CaTiTeO2 (P3m1): mean nearest-neighbour distance against shear strain between [0001] and [1-100]

We search for the shear strain between [0001] and [1-100] that brings the mean nearest-neighbour distance of CaTiTeO2 (P3m1) to 2.2297 Å. The tolerance is 0.0008 Å. All runs use SevenNet-0 in SevenNet. The runs are limited to 0, +2.25, +4.5 and +6.75 %.

At 0 %, the first run yields 2.2335 Å. The first run sat at the edge of the available settings. Its value came out too high. All remaining candidates lie on one side, and +2.25 % is next. It yields 2.2292 Å. This falls within the tolerance of the target value, 2.2297 Å. The search ends after two runs. Exactly 2.2297 Å would fall at about +1.99 %, interpolated between the runs.